# Finding the biaxial strain in the (010) plane that gives WMo3N2 (C2/m) a target mean nearest-neighbour distance

At which biaxial strain in the (010) plane does the mean nearest-neighbour distance of WMo3N2 (C2/m) reach 2.0907 Å, within 0.0010 Å? Calculations with r2SCAN in VASP answer this. Only the settings -2, -1, 0, +1 and +2 % are available for runs.

A first run at -1 % yields 2.1061 Å. It is known that stretching a crystal usually moves its atoms apart. As the value so far is too high, -2 % is chosen next and yields 2.0903 Å. This meets the target 2.0907 Å within the tolerance. The search ends here, after two runs.